Target: a volume per atom of 21.396 Å³ for Al2AsP (R3m), within 0.030 Å³, set by pressure. Runs use PET-MAD-S 1.6 in UPET. The accessible settings are limited to 0, 0.5, 1, 1.5 and 2 GPa.

At 2 GPa, the first result is 21.143 Å³. With the value too low and given that pressure lowers the volume per atom, the next run uses 1 GPa. It gives 21.412 Å³. The target 21.396 Å³ is met within the tolerance, which ends the search after two runs. Interpolated between runs, 21.396 Å³ corresponds to about 1.059 GPa.